Calculations with PBEsol in VASP 6.6.1 were made to find at which biaxial strain in the (001) plane the mean nearest-neighbour distance of AlGa4AsP4 (Imm2) would come to 2.383 Å, with a tolerance of 0.001 Å. Only the settings -1.6, -0.8, 0, +0.8 and +1.6 % were open to calculation.

At 0 %, the first calculation yielded 2.369 Å.
The value obtained so far was too low. Since stretching a crystal usually moves its atoms apart, the next run used +1.6 %, which gave 2.383 Å.
Since the value was within the tolerance, the search concluded, having required two runs in all.